**Finding a crystal with a chosen minimum direct gap among crystals that contain selenium**

Among 10 crystals that contain selenium, one with a minimum direct gap of 2.28 eV (tolerance 0.10 eV) is sought. Each candidate is calculated separately, HSE06@PBE in GPAW 26.7.0. Structures were relaxed beforehand with PBEsol. The mean atomic mass is already known for every candidate:

```
candidate	mean atomic mass (u)
Zr3HfSe8 (P-43m)	90.3
ZnCd5SeS5 (P3m1)	72.2
CsNaSeO4 (P-3m1)	42.7
BeCd2HgSe4 (Pmm2)	93.8
HfSnSe4 (I-4)	102.2
Sr4Te3Se (Pm-3m)	101.5
TeSe (C2)	103.3
Pb2SeSO6 (Pm)	62.1
Cd4Hg2SeS5 (P3m1)	90.8
MgZn2SeS2 (I-4m2)	49.7
```

Earlier results for crystals that contain selenium show that those with a higher mean atomic mass mostly have a smaller minimum direct gap. This guides the choice of the next candidate.

First candidate: Pb2SeSO6, minimum direct gap 4.13 eV.

Above target. Next is Zr3HfSe8, with a higher mean atomic mass of 90.3 u: 1.53 eV.

The result is too low. Moving to a lower mean atomic mass, ZnCd5SeS5 at 72.2 u gives 1.67 eV.

The search ended without a match. Based on the results so far and the search rule, the wanted crystal should have a mean atomic mass between 62.1 u and 72.2 u, but none of the untried candidates falls in that range. The closest result was that of ZnCd5SeS5, at 1.67 eV.